The task is to find which of 14 crystals that contain molybdenum has a volume per atom of 21.2 Å³, within 0.6 Å³. The volume per atom is calculated one candidate at a time with PBE in VASP.

The table below gives the mean atomic mass of each candidate, which was known in advance.

```
candidate	structure	mean atomic mass (u)
TiMoSi6	Fm-3m	39.04
W3Mo	Cu3Au type	161.87
MoBr3	Fmmm	83.92
Cr3MoSb	Pm-3m	74.74
Ba3Mo	P6/mmm	126.98
Nb2MoTe6	R-3	116.37
GaMo	zinc blende	82.84
KMoC	P4/nmm	49.02
MoH3	P1	24.74
MoSb3	Cu3Au type	115.31
Mo3Si	I4/mmm	78.98
VMoS4	P-3m1	45.86
Mo6H	C2	82.39
MoSi2	P6_222	50.71
```

A helpful pattern from earlier work on crystals that contain molybdenum is that those with a higher mean atomic mass mostly have a larger volume per atom. We can use that to decide which candidate to try. For the first run I took VMoS4, and the result is 18.9 Å³. The result is below the target. I therefore moved to a crystal with a higher mean atomic mass, namely MoSi2 (50.71 u), which gives 13.5 Å³. Against expectation, the result for MoSi2 is further from the target. The mean atomic mass is evidently not the whole story, so the search continues. Since the value falls short, the next candidate is MoBr3, whose mean atomic mass of 83.92 u is higher. The result is 21.1 Å³. This crystal is the answer, since its result is within the tolerance of the target.